I searched 12 crystals of space group Cm that contain selenium for a Young's modulus of 33.5 GPa, with a tolerance of 2.0 GPa, calculating one candidate at a time with PET-OMat-S in UPET. Here is the volume per atom for each candidate, taken from earlier calculations:

```
candidate      volume per atom (Å³)
Pb4Se3S5                     28.284
MgNiSe2                      22.390
Cd5Te2Se2S                   31.494
Ti2FeSeS3                    15.955
ZnIn2TeSe3                   30.318
ZnBe2CdSe4                   21.571
ZnBe2CdTe2Se2                24.438
MgZnCd2Se4                   27.530
Cd6SeS5                      26.768
Zn2Pb3Se2S3                  28.150
Ge5SnTe4Se2                  27.765
Hg2SeS                       28.902
```

For crystals of space group Cm that contain selenium, earlier results show that those with a larger volume per atom mostly have a lower Young's modulus, so I used that to guide the choice. I started with Cd6SeS5, which gives 45.8 GPa. With the value too high, the next candidate is Pb4Se3S5, with a larger volume per atom (28.284 Å³). It yields 34.4 GPa. This crystal is the one I was searching for.